Here is the question. At which share of Au replaced by Ca does the lattice parameter a of Au (fcc) reach 4.0810 Å, within 0.0020 Å? We answer it with PBEsol calculations in the unnamed code. Nothing between the listed points is computed. The available settings are 0, 1.85, 3.7 and 6.25 %.

Start with 1.85 %. The value comes out at 4.0921 Å.

The value is above the target. We do not yet know the direction, so the next run is at 3.7 %. That gives 4.1002 Å.

The value moved away from the target. We switch direction and run at 0 %. That gives 4.0818 Å.

This is close enough to 4.0810 Å. We are done, after three runs.

Every run described above is in the next table. The rows follow the order of the runs.

```
share replaced (%)   a (Å)
1.85                4.0921
3.7                 4.1002
0                   4.0818
```